Target: an electron affinity of 4.3 eV ± 0.1 eV, among 15 films with (11-20) faces. Each electron affinity is calculated individually with PBE in GPAW.

Earlier calculations give the following values of band gap for the candidates.

```
candidate          crystal structure                   film  band gap (eV)
Sr4HN2F(11-20)                     –  8 Å, H at the surface            0.9
CsMgCl3(11-20)              P6_3/mmc                  7.5 Å            4.8
LiHF2(11-20)                    R-3m                  4.6 Å            7.2
AlIn2As3(11-20)                 P3m1                  6.4 Å            0.5
GaSb(11-20)                 wurtzite                  6.6 Å            0.6
SiGe5(11-20)                    P3m1        8.1 Å, H-capped            1.0
Si5Ge(11-20)                    P3m1        7.8 Å, H-capped            1.2
Al2InSb2As(11-20)               P3m1                  4.4 Å            1.5
Si3Sn(11-20)                     R3m        4.1 Å, H-capped            2.0
AlBPN(11-20)                    P3m1                  9.5 Å            1.6
HgZnTe2(11-20)                   R3m                 11.3 Å            0.9
RbYS2(11-20)                    R-3m                  8.2 Å            2.5
NaBiTeSe(11-20)                  R3m                  6.5 Å            0.6
Ga2CS(11-20)                     R3m                  3.5 Å            1.5
AlBN2(11-20)                     R3m                  8.6 Å            2.5
```

Among films with (11-20) faces, a larger band gap has mostly gone with a smaller electron affinity in earlier results. The search uses this to pick candidates.

We start with LiHF2(11-20). Its electron affinity comes out as 0.8 eV. Too low. The next candidate, AlBPN(11-20), has a smaller band gap of 1.6 eV and gives 3.4 eV. Below the target, so the search turns to a smaller band gap. AlIn2As3(11-20), at 0.5 eV, yields 4.6 eV. Too high. The next candidate, SiGe5(11-20), has a larger band gap of 1.0 eV and gives 3.5 eV. The result is below the target. We move to a smaller band gap and try GaSb(11-20) (0.6 eV), which gives 4.4 eV. This crystal meets the target of 4.3 eV within tolerance, so the search stops.